## Films that contain gallium: locating a target surface energy

Among 8 films that contain gallium, the one sought has a surface energy of 0.554 J/m², allowing 0.030 J/m². Its surface energy is obtained candidate by candidate with PBEsol in VASP.

Known values of the mean nearest-neighbour distance from earlier calculations are collected for all candidates here.

| candidate | crystal structure | film | mean nearest-neighbour distance (Å) |
|---|---|---|---|
| Ga3SbAs2(010) | Imm2 | 6.2 Å | 2.4875 |
| GaP(001) | rock salt | 7.6 Å | 2.5122 |
| Al4GaSb5(010) | Imm2 | 10.9 Å | 2.6549 |
| AlGa2As2P(100) | I-4m2 | 7.9 Å | 2.3892 |
| CaGaN(100) | P4/nmm | 5.3 Å | 1.9885 |
| AlGa3Sb4(010) | Cm | 8.7 Å | 2.6448 |
| Al3GaInP5(11-20) | R3m | 7.8 Å | 2.3533 |
| Sc3Ga2N5(100) | C2/m | 4.5 Å | 1.9614 |

Within films that contain gallium, earlier results link a larger mean nearest-neighbour distance to a lower surface energy in most cases, which guides the choice of candidates. The search opens with Al3GaInP5(11-20), whose surface energy comes out as 0.847 J/m². Since the result exceeds the target, Ga3SbAs2(010) follows, its mean nearest-neighbour distance being larger at 2.4875 Å. The result is 0.694 J/m². Joining the two latest results by a straight line points to a mean nearest-neighbour distance of roughly 2.6103 Å. AlGa3Sb4(010), with 2.6448 Å, is nearest among those left and yields 0.566 J/m². This crystal matches the target of 0.554 J/m² and is the one that was looked for. The search ends after three runs.